# Searching crystals of space group R-3c for a target band gap

The task is to find, among 8 crystals of space group R-3c, a crystal with a band gap of 2.76 eV, within 0.20 eV. Each candidate is calculated in turn with MS2 in GPAW 26.7.0. Structural relaxation was done in a separate step with PBE, ahead of these calculations.

We already have the mean atomic mass for all candidates, as listed below.

| candidate | mean atomic mass (u) |
|---|---|
| GaF3 | 31.7 |
| Sr3MgPtO6 | 52.6 |
| YAlO3 | 32.8 |
| Sr3CaPtO6 | 54.0 |
| In2O3 | 55.5 |
| TaAgO3 | 67.4 |
| Al2O3 | 20.4 |
| AgSbO3 | 55.5 |

For crystals of space group R-3c, earlier results suggest a simple guide: a higher mean atomic mass usually comes with a smaller band gap. First up is In2O3. Its band gap is 1.14 eV. We need to go up, so we try a lower mean atomic mass: Sr3CaPtO6 at 54.0 u, which gives 2.71 eV. That lies close enough to 2.76 eV, so this is the crystal the search was meant to find.